The aim is to find, among 14 crystals of four elements, a crystal whose band gap is 4.541 eV within 0.200 eV. We use HSE06 in VASP 6.6.1 and calculate one candidate at a time. The crystal structures were relaxed beforehand with PBE. The mean atomic mass is already known for every candidate and is listed below.

```
candidate    structure  mean atomic mass (u)
Na2CuBr2Cl        P3m1                 50.80
CaSc2SnO6           R3                 34.47
Hf4SN4O             Cm                 81.80
ZnAlInS4           R3m                 47.92
Al2Ga3SbAs4        R3m                 68.46
SnPb3Se2S2        Cmmm                120.30
Ge2BiSbTe5          Cm                123.78
La2RuBiO6           R3                 68.39
Ga5InSb3P3          Cm                 76.80
K2MgCrF6        I4/mmm                 26.85
Cd6TeSe2S3        P3m1                 88.02
Na2Li2TeSe3       P3m1                 53.05
Cu3AgSO            R3m                 57.76
AlInSbAs            Pm                 84.62
```

Among crystals of four elements, a higher mean atomic mass has in earlier results mostly gone with a smaller band gap, and we use this to pick the next candidate.

The search begins with AlInSbAs. Its calculated band gap is 0.701 eV. This is too low, so we go to a crystal with a lower mean atomic mass: K2MgCrF6, whose mean atomic mass is 26.85 u. It gives 4.415 eV. The search ends here, since this crystal is the one sought.